### CdS (zinc blende): density as a function of pressure

This entry seeks the pressure at which CdS (zinc blende) has a density of 5.52 g/cm³. A deviation of 0.20 g/cm³ is accepted. The runs use PBE in the unnamed code. Only the settings -2, -1, 0, 3, 7, 30, 50, 75 and 100 GPa are available for runs.

A first calculation at 0 GPa yields 4.61 g/cm³. The value so far is too low. It is known that pressure raises the density. The next setting is chosen on the side this points to. That setting is 30 GPa. It gives 6.16 g/cm³.

A straight line through the two latest points reaches the target at roughly 17.6 GPa. The setting 7 GPa comes closest. The run there gives 5.11 g/cm³. The results for 7 GPa and 30 GPa straddle 5.52 g/cm³. The two settings are neighbours, so no setting lies between them. Neither result is close enough. The closest setting is 7 GPa, with a value of 5.11 g/cm³. The target would be reached at about 16.0 GPa on a straight line.